### Choosing from films that contain aluminium on the basis of electron affinity

Candidates are drawn from 11 films that contain aluminium, and for each in turn the electron affinity is calculated with PBE+D3 in GPAW 26.7.0. The aim is a value of 4.39 eV, within 0.06 eV. The calculations start from structures relaxed beforehand with PBEsol.

Values of the band gap from earlier calculations are given for each candidate in the table below.

```
candidate         crystal structure                    film  band gap (eV)
AlAs(110)               zinc blende                  18.1 Å          0.917
AlGaInSb3(010)                   Cm                  13.3 Å          0.700
AlGa2SbP2(11-20)               P3m1                   6.0 Å          0.212
AlGa2P3(100)                  I-4m2                   5.8 Å          0.431
Al2GaP3(010)                      –  12 Å, P at the surface          1.261
AlInSbAs(11-20)                 R3m                   4.3 Å          1.510
AlP(11-20)                 wurtzite                   5.8 Å          1.304
AlGaPN(010)                      Cm                   8.7 Å          0.887
Al3Cu2AgO6(100)                C2/m                  12.9 Å          0.449
AlGa2As2P(100)                I-4m2                   4.0 Å          1.694
KAlTe2(101)                  I4/mcm                   8.0 Å          1.996
```

The choice is guided by earlier results for films that contain aluminium, in which a larger band gap is mostly accompanied by a smaller electron affinity. The first calculation, for Al3Cu2AgO6(100), yields 5.01 eV. With the result above the target, AlAs(110) follows, having a band gap of 0.917 eV, which is larger. Its result is 4.41 eV. As the value meets the target of 4.39 eV within the tolerance, the search ends with this crystal.